**Going through crystals of space group C2/m to match a formation energy**

Here we have 13 crystals of space group C2/m, and we want the one whose formation energy is -0.68 eV/atom, give or take 0.06 eV/atom. The formation energy of each candidate gets calculated with PBE in Quantum ESPRESSO 7.5, one after the other. Here is the mean atomic mass of each candidate, which is already known:

\begin{tabular}{lr}
\hline
candidate & mean atomic mass (u) \\
\hline
Mg8ZnCdO10 & 26.6 \\
Ta3VC4 & 80.2 \\
ZrSi3Ge2N8 & 30.9 \\
K8NbGaO8 & 33.5 \\
CsRbLi4I6 & 84.0 \\
WMo6 & 108.5 \\
CsRbCa2Y2Te6 & 103.5 \\
Ni3Cu5Pt2 & 88.4 \\
Ag2CO3 & 46.0 \\
Rh4Ru3 & 102.1 \\
Y4AlN5 & 45.3 \\
Mn4ZnO8 & 31.8 \\
LiAg3Rh2O6 & 52.7 \\
\hline
\end{tabular}

Going by earlier results for crystals of space group C2/m, those whose mean atomic mass is higher mostly have a formation energy that is higher. That steers the next pick.

1. Starting with Mg8ZnCdO10, we get a formation energy of -2.35 eV/atom.
2. This undershoots. The search turns to Rh4Ru3, whose mean atomic mass is higher at 102.1 u. The result is 0.02 eV/atom.
3. A linear estimate from the last two results suggests a mean atomic mass of roughly 79.8 u. The nearest remaining candidate is Ta3VC4, with 80.2 u, and it gives -0.60 eV/atom.
4. That is too high, so a crystal with a lower mean atomic mass comes next: LiAg3Rh2O6, with a mean atomic mass of 52.7 u. It gives -0.71 eV/atom.

So this is the crystal we were looking for.